### Finding one of the sheets that contain selenium with the wanted minimum direct gap

Which of 12 sheets that contain selenium has a minimum direct gap of 0.92 eV, within 0.04 eV? To answer this, we calculated the minimum direct gap of the candidates one at a time, with rVV10 in the unnamed code. Earlier calculations have already given the mean nearest-neighbour distance for every candidate, and these values are collected in the following table.

| candidate | form | mean nearest-neighbour distance (Å) |
|---|---|---|
| W2Mo3Se7S3 | single layer | 2.504 |
| Sn4Se7S | 2 layers | 2.735 |
| Ga4Se3S | 2 layers | 2.456 |
| WSe2 | 2 layers | 2.573 |
| SbSe2 | 2 layers | 2.565 |
| InSe | 2 layers | 2.698 |
| SnSe | 2 layers | 2.779 |
| GeSe | single layer | 2.581 |
| GaInSe2 | single layer | 2.608 |
| Al2Se5 | single layer | 2.447 |
| AlIn3Se4 | single layer | 2.574 |
| Sn3Se3S | 2 layers | 2.708 |

Among sheets that contain selenium, a larger mean nearest-neighbour distance has generally gone together with a smaller minimum direct gap in earlier results, so the search was steered accordingly. The search opened with Sn4Se7S, which gave 0.62 eV. With the value below the target, we moved to GaInSe2, whose mean nearest-neighbour distance of 2.608 Å is smaller, and found 1.37 eV. From a linear estimate based on the last two results we expected the target near a mean nearest-neighbour distance of 2.684 Å, so we took InSe, the closest remaining candidate at 2.698 Å, and obtained 0.84 eV. No crystal matching the target of 0.92 eV was found. According to the rule that steered the search and the values computed so far, the wanted crystal would have a mean nearest-neighbour distance somewhere between 2.608 Å and 2.698 Å, and the untried candidates all lie outside this window. The result closest to it was InSe's, at 0.84 eV, after three runs in all.